At which biaxial strain in the (111) plane does the volume per atom of Cu2AgSn (Heusler) reach 16.928 Å³, within 0.050 Å³? Runs with PBE in VASP answer this. The available settings are 0, +1.5, +3 and +4.5 %. No other setting can be run.

At +4.5 %, the first calculation gives 17.285 Å³.

It is known that stretching a crystal usually gives it more volume. Because the current value is too high, the next run used +3 % and obtained 16.913 Å³.

This is within the tolerance. The search is complete after two runs.

Between the runs, interpolation puts exactly 16.928 Å³ at about +3.06 %.